The task is to find which of 13 crystals that contain gallium has a band gap of 0.287 eV, within 0.050 eV. Single-candidate runs with LDA in VASP are used. All structures had been relaxed with PBE+D3(BJ) before these calculations.

Candidates and their known mean atomic mass:

| candidate | structure | mean atomic mass (u) |
|---|---|---|
| Ga4Te3Se2S | Cm | 85 |
| GaSbTe3 | C2/m | 115 |
| GaB3P2N2 | Imm2 | 24 |
| Ga8Se7S | Cm | 71 |
| GaS | P6_3mc | 51 |
| Al2GaInTeSe3 | Cm | 75 |
| AlGaTe2 | P3m1 | 88 |
| ScGaS3 | P3m1 | 42 |
| ScGaBAs3 | P6_3mc | 58 |
| GaInS2 | R3m | 62 |
| Ga3In3Te2Se4 | Cm | 94 |
| NbGaSe2S2 | Pm | 64 |
| GaInS2 | P-3m1 | 62 |

Earlier results for crystals that contain gallium show that those with a higher mean atomic mass mostly have a smaller band gap. This guides the choice of candidates. Starting with ScGaS3 gives 1.070 eV. The result is too high. Al2GaInTeSe3, with a higher mean atomic mass of 75 u, follows and gives 0.891 eV. Too high. Moving to a higher mean atomic mass, Ga3In3Te2Se4 (94 u) is calculated next and gives 0.204 eV. By a linear estimate, the target corresponds to a mean atomic mass of roughly 92 u. Of those left, AlGaTe2, at 88 u, is the closest and yields 0.314 eV. This is within the tolerance of the target, so this crystal is the one sought.